# The share of Zn replaced by Mg at which Zn5CdO6 (R3) reaches the wanted volume per atom

Our aim was to tune the share of Zn replaced by Mg until the volume per atom of Zn5CdO6 (R3) came within 0.020 Å³ of 12.977 Å³. All runs were done in MACE with MACE-MPA-0. Only the settings 0, 20, 60, 80 and 100 % were possible for the runs.

We started at 0 % and got 13.076 Å³.

The value from the first run, at the extreme setting, was too high. With only one direction left to go, we moved on to 60 %. This run gave 12.910 Å³.

A linear estimate based on the last two runs gives about 36 %. We ran 20 %, as close to that as possible, and obtained 13.027 Å³.

In the end no setting worked. The settings 20 % and 60 % are neighbours, and 12.977 Å³ falls between their results, yet both miss the tolerance. The nearest is 20 %, giving 13.027 Å³, and a linear interpolation puts the target at roughly 37 %.

For reference, the following table collects every run described above in the order they were done.

```
share replaced (%)  volume per atom (Å³)
0                                 13.076
60                                12.910
20                                13.027
```